Which of the crystals that contain chlorine has the wanted Debye temperature

Among 14 crystals that contain chlorine, which one has a Debye temperature of 174.23 K, within 8.00 K? PET-OMat-S calculations in UPET 0.3.1 are run for one candidate at a time.

From earlier calculations, the candidates have the following values of mean nearest-neighbour distance.

```
candidate           mean nearest-neighbour distance (Å)
CuCl (zinc blende)                                2.340
TlCl (rock salt)                                  3.262
Cd4P6ICl (C2)                                     2.452
NiAgAsCl (R3m)                                    2.449
Na3LiBr2Cl2 (Cmm2)                                2.577
Rb2Ge2I3Cl3 (Pmmm)                                2.968
Na3LiCl4 (Pm-3m)                                  2.795
CsGeI2Cl (Pmmm)                                   3.090
CsSnI2Cl (Pmmm)                                   3.237
Cu6HS2Cl (C2)                                     1.964
K4NaAgCl6 (Cmmm)                                  2.900
Rb2WCl6 (Fm-3m)                                   2.671
Na3Li2Cl5 (C2/m)                                  2.680
Li4BrCl3 (C2/m)                                   2.562
```

For crystals that contain chlorine, earlier results indicate that the Debye temperature is mostly lower where the mean nearest-neighbour distance is larger. The search uses this to decide which candidate to try. CsGeI2Cl is calculated first. It gives 141.05 K. Too low, so the search moves to a smaller mean nearest-neighbour distance. Rb2Ge2I3Cl3 has 2.968 Å and gives 169.78 K. This crystal meets the target. Done.